Determination of the share of Hf replaced by Zr at which HfNbN2 (P-6m2) attains a target density

The aim is to find the share of Hf replaced by Zr at which the density of HfNbN2 (P-6m2) equals 8.65 g/cm³ to within 0.20 g/cm³. Calculations were performed with PET-MAD-S 1.6 in UPET. The computed settings are restricted to 0, 25, 50, 75 and 100 %.

A first run was made at 50 %. It gives 9.49 g/cm³.

As the value is above the target and its dependence on the setting is not yet known, a further run was made at 100 %, yielding 7.79 g/cm³.

The last two results, connected by a straight line, meet the target at about 75 %. At 75 %, the closest available setting, the result is 8.63 g/cm³.

With this result inside the tolerance, the search is complete. It required three runs.